Films with (0001) faces: locating a target work function

Which of 10 films with (0001) faces has a work function of 4.26 eV, within 0.03 eV? Candidates are calculated one after another with r2SCAN in VASP. Each candidate's mean nearest-neighbour distance, taken from earlier calculations, is shown in the following table.

| candidate | crystal structure | film | mean nearest-neighbour distance (Å) |
|---|---|---|---|
| Ti(0001) | hcp | 16.2 Å | 2.790 |
| Ir3W(0001) | P6_3/mmc | 4.4 Å | 2.562 |
| WSi2(0001) | P6_222 | 4.4 Å | 2.528 |
| ZnAg3(0001) | P6_3/mmc | 6.9 Å | 2.838 |
| Ga(0001) | R-3m | 18.4 Å | 2.584 |
| BaPb3(0001) | R-3m | 22.6 Å | 3.374 |
| Te(0001) | P3_121 | 4.0 Å | 2.593 |
| In(0001) | hcp | 10.5 Å | 3.241 |
| LiZn3(0001) | P6_3/mmc | 6.4 Å | 2.703 |
| NbSi2(0001) | P6_422 | 4.4 Å | 2.568 |

Earlier results for films with (0001) faces show that those with a larger mean nearest-neighbour distance mostly have a smaller work function. This guides the choice among the candidates. For BaPb3(0001), the first candidate, the calculation gives 3.05 eV. With the result too low, LiZn3(0001) is chosen for its smaller mean nearest-neighbour distance of 2.703 Å. It returns 4.27 eV. That value meets the target of 4.26 eV, so this crystal is the one looked for.